Using PET-OMat-S in UPET, we calculate the transverse speed of sound of 9 crystals of space group P4/mmm one at a time until we find one that reaches 3.5 km/s within 0.1 km/s. For each candidate the mean atomic mass is already known, as the following table shows.

| candidate | mean atomic mass (u) |
|---|---|
| FePdPt2 | 138.1 |
| CuAg2Rh | 95.5 |
| SrLi4Se2I2 | 58.6 |
| Al4Ni3Ru | 48.1 |
| Sc2AlRu | 54.5 |
| TiAl | 37.4 |
| La2ZnAg | 112.8 |
| MgTaPt2 | 148.9 |
| La2AlFeO6 | 45.7 |

Among crystals of space group P4/mmm, a higher mean atomic mass has mostly gone together with a lower transverse speed of sound in earlier results. We use this trend to decide which candidate to try next. The search opens with CuAg2Rh, whose calculated transverse speed of sound is 2.0 km/s. As the last result is too low, we pick TiAl, whose mean atomic mass of 37.4 u is lower, and find 4.0 km/s. By a linear estimate from the last two results, the target should lie at a mean atomic mass of about 51.9 u. The candidate left that comes nearest is Sc2AlRu, with 54.5 u, and its result is 3.2 km/s. A straight line through the last two results puts the target at a mean atomic mass of about 48.1 u. Of the crystals left, Al4Ni3Ru comes nearest, with 48.1 u, and it gives 3.7 km/s. So the search comes to an end without finding the crystal. If the guiding rule holds, its mean atomic mass ought to lie between 48.1 u and 54.5 u, and the results gathered so far agree with that, but no candidate we have not yet tried has a mean atomic mass in this range. The closest value we obtained was 3.7 km/s, for Al4Ni3Ru.